At which biaxial strain in the (001) plane does the band gap of Al3GaIn2P2N4 (P1) reach 0.894 eV, within 0.020 eV? Calculations with PBE in VASP 6.6.1 answer this. The search is limited to the settings 0, +1.2, +2.4 and +3.6 %, since runs are possible there and nowhere else.

At 0 %, the first value is 1.378 eV. An end setting was tried first, and the value it gave lies above the target. The remaining candidates are therefore all on one side. +2.4 % is next and yields 1.086 eV.

A linear estimate from the last two runs points to about +4.0 %. The closest setting on offer is +3.6 %. It gives 0.899 eV. This is within the tolerance, and the search ends after three runs.